# Crystals of four elements: a search by maximum zone-centre phonon frequency without LO shift

Among 10 crystals of four elements, which one has a maximum zone-centre phonon frequency without LO shift of 795 cm⁻¹, within 30 cm⁻¹? Calculations with PBE in the unnamed code check one candidate at a time.

The table below gives the volume per atom for each candidate. The values come from earlier calculations.

```json
[
  {"candidate": "CaTiSO2 (P3m1)", "volume per atom (Å³)": 14.23},
  {"candidate": "Cs2Ge2I3Cl3 (P-4m2)", "volume per atom (Å³)": 37.68},
  {"candidate": "Sc2TiAlO6 (P4/mmm)", "volume per atom (Å³)": 10.59},
  {"candidate": "Sr2TiPbO6 (P4/mmm)", "volume per atom (Å³)": 13.95},
  {"candidate": "Ba4ZnCdSn2 (R-3m)", "volume per atom (Å³)": 37.65},
  {"candidate": "Ba2CaMoO6 (I4/m)", "volume per atom (Å³)": 15.06},
  {"candidate": "TiZnTeC (R3m)", "volume per atom (Å³)": 19.83},
  {"candidate": "Cs2LiPb3I9 (P-3m1)", "volume per atom (Å³)": 51.98},
  {"candidate": "LaYTa2O8 (C2)", "volume per atom (Å³)": 13.31},
  {"candidate": "KYZr2O6 (Amm2)", "volume per atom (Å³)": 14.42}
]
```

We choose by volume per atom. For crystals of four elements, a larger volume per atom has mostly gone with a lower maximum zone-centre phonon frequency without LO shift. Start with Cs2LiPb3I9. The result is 120 cm⁻¹. The result is below the target. We pick a crystal with a smaller volume per atom. This is TiZnTeC, at 19.83 Å³. It gives 755 cm⁻¹. Draw a straight line through the last two results. It meets the target at a volume per atom of about 17.80 Å³. So we try Ba2CaMoO6, whose volume per atom is 15.06 Å³. It gives 758 cm⁻¹. Too low. Next is LaYTa2O8, whose volume per atom is smaller (13.31 Å³). The result is 785 cm⁻¹. So this is the crystal we wanted. It meets 795 cm⁻¹.